Using PBEsol in GPAW 26.7.0, the density of states near the Fermi level is calculated for one candidate after another, in order to find which of 10 films with (11-20) faces reaches 0.360 states/eV per atom within 0.020 states/eV per atom.

For each candidate, the mean nearest-neighbour distance has already been calculated. The values are as follows.

| candidate | crystal structure | film | mean nearest-neighbour distance (Å) |
|---|---|---|---|
| TaSi2C3(11-20) | P3m1 | 5.6 Å | 1.7661 |
| Zr2Al3B10(11-20) | – | 8 Å, Zr at the surface | 1.9101 |
| TiNiSi4(11-20) | R-3m | 7.3 Å | 2.3263 |
| K2Sn2TeC(11-20) | P3m1 | 3.8 Å | 2.7203 |
| Al4CuRu(11-20) | R-3m | 4.1 Å | 2.4404 |
| AuPd(11-20) | – | 8 Å, Au at the surface | 2.7018 |
| CoNi(11-20) | R-3m | 4.9 Å | 2.3670 |
| CaSiGe(11-20) | R3m | 7.8 Å | 2.5908 |
| SrSi2(11-20) | R-3m | 7.8 Å | 2.5648 |
| ZrTiC2(11-20) | R-3m | 4.8 Å | 2.1557 |

The choice is guided by earlier results for films with (11-20) faces: where the mean nearest-neighbour distance is larger, the density of states near the Fermi level is mostly higher as well.

The search begins with SrSi2(11-20). Its density of states near the Fermi level is calculated to be 0.493 states/eV per atom. Since the value is too high, a candidate with a smaller mean nearest-neighbour distance is chosen, namely Al4CuRu(11-20) (2.4404 Å). The calculation gives 0.750 states/eV per atom. The value for Al4CuRu(11-20) departs from the target, contrary to expectation from the mean nearest-neighbour distance. Other factors evidently play a part. The search proceeds. To lower the result, the search moves to a smaller mean nearest-neighbour distance: ZrTiC2(11-20), with 2.1557 Å, gives 0.515 states/eV per atom. The last two results, joined by a straight line, point to a mean nearest-neighbour distance of about 1.9679 Å. The nearest candidate left is Zr2Al3B10(11-20) (1.9101 Å), which gives 0.364 states/eV per atom. As this agrees with the target value of 0.360 states/eV per atom within the tolerance, this crystal is the one sought.